Biaxial strain in the (110) plane required for a target in-plane stress in NiO (rock salt)

We want to find the biaxial strain in the (110) plane that brings the in-plane stress of NiO (rock salt) to 3.707 GPa, within 0.400 GPa. The in-plane stress is calculated with PBE, using VASP. Calculations can be run only at the following settings: -1.6, -0.8, +0.8 and +1.6 %.

We start at -1.6 %, which gives -3.639 GPa. With the result too low, the choice of the next setting follows from the fact that more stretching needs more tensile stress. Running +0.8 % gives 1.793 GPa. Drawing a straight line through the last two results gives about +1.65 % for the target. The closest setting that can be run is +1.6 %. It gives 3.566 GPa. With this result inside the tolerance, the search for 3.707 GPa is complete after three runs.